Using MACE-MPA-0+D3(BJ) in MACE, I looked for the pressure at which the lattice parameter b of Cu2WSe2S2 (Fmm2) equals 7.4724 Å to within 0.0100 Å. I could only run the calculations at 0, 2, 4 and 6 GPa, so the answer has to come from those settings.

My first run, at 0 GPa, gives 7.7294 Å. So far the value was too high. It is well established that pressure usually shortens the lattice parameters, so the next setting to try was 4 GPa, and it gave 7.5007 Å.

I moved the right way but fell short, so next came 6 GPa, which gives 7.4742 Å. That meets the target: at 6 GPa, the value is 7.4742 Å, after three runs in total.